Our goal is a crystal with a band gap of 1.256 eV, allowing 0.050 eV either way. There are 11 crystals that contain arsenic to choose from, and each calculation, done with LDA in VASP 6.6.1, covers one of them. All crystal structures were first relaxed with r2SCAN, and the calculations were then done on those structures. We already know the mean atomic mass of every candidate, as listed below.

| candidate | structure | mean atomic mass (u) |
|---|---|---|
| Al4AsP3 | Amm2 | 34.47 |
| AgAsN2 | I-42d | 52.70 |
| MgCdPb2As4 | I-4 | 106.35 |
| BaSrAs2O6 | Cm | 47.08 |
| CaGaAsO | P6_3mc | 50.18 |
| Ga2SbAs | P3m1 | 84.03 |
| Al2InSbAs2 | Imm2 | 73.40 |
| MoAsP | Cmc2_1 | 67.28 |
| Ga2SbAs | P-6m2 | 84.03 |
| Mg3As2 | Pn-3m | 44.55 |
| Hg3As2 | Pn-3m | 150.32 |

To choose the next candidate, we use a trend from earlier results for crystals that contain arsenic: where the mean atomic mass is higher, the band gap is mostly smaller.

As a first try we take MgCdPb2As4. The calculated band gap is 0.000 eV. Being below the target, the result points to a lower mean atomic mass. For Al4AsP3 (mean atomic mass 34.47 u), the calculation gave 1.231 eV. This crystal meets the target, and we have found it after two runs.